### The pressure that gives Al3GaO6 (R3) a chosen density

This entry records a search for the pressure at which Al3GaO6 (R3) attains a density of 4.818 g/cm³ to within 0.010 g/cm³, using PET-OMAD-S+D3(BJ) in UPET. For this question the available runs cover 0, 4, 8 and 12 GPa only.

The first run, at 4 GPa, gives 4.777 g/cm³. So far the result is too low. It is known that pressure raises the density, so 12 GPa is the natural next step, and it gives 4.920 g/cm³.

By a linear estimate from the last two runs, the target should lie near 6.3 GPa. Using the closest available setting, 8 GPa, gives 4.850 g/cm³. This search does not end in a match. The results for the neighbouring settings 4 GPa and 8 GPa lie on either side of the target of 4.818 g/cm³, each outside the tolerance. The nearer is 8 GPa at 4.850 g/cm³. By linear interpolation, the target corresponds to about 6.2 GPa.